This entry records a search over share of Y replaced by Sc for YB2 (P6/mmm). The target is a transverse speed of sound of 5.579 km/s, within 0.090 km/s, and each run is a PBEsol calculation in VASP 6.6.1. The available runs cover 0, 25, 50, 75 and 100 % and nothing in between.

The first run, at 100 %, gives 7.383 km/s.
My first run used a setting at one end of the available range, and the value came out too high. That left only the settings on one side. I ran 75 % next, and it gave 6.730 km/s.
A straight line through the last two runs reaches the target at about 31 %. The nearest setting available is 25 %, which gives 5.845 km/s.
A linear estimate gives about 10 %. The nearest available setting is 0 %, and there the value is 5.566 km/s.
That is within the tolerance, so I ended the search here after four runs.